Search over share of Hf replaced by Zr for a wanted lattice parameter a in Hf6CN5 (C2/m)

Runs with PBEsol in VASP 6.6.1 are to find the share of Hf replaced by Zr at which the lattice parameter a of Hf6CN5 (C2/m) is 13.901 Å, within 0.010 Å. Runs are possible only at 0, 16.7, 66.7, 83.3 and 100 %.

First run at 66.7 %: 14.039 Å. Too high. A second run at 16.7 % shows which way to go. It gives 13.938 Å. Moving further the same way, to 0 %: 13.901 Å. This is within tolerance, and the search ends after three runs.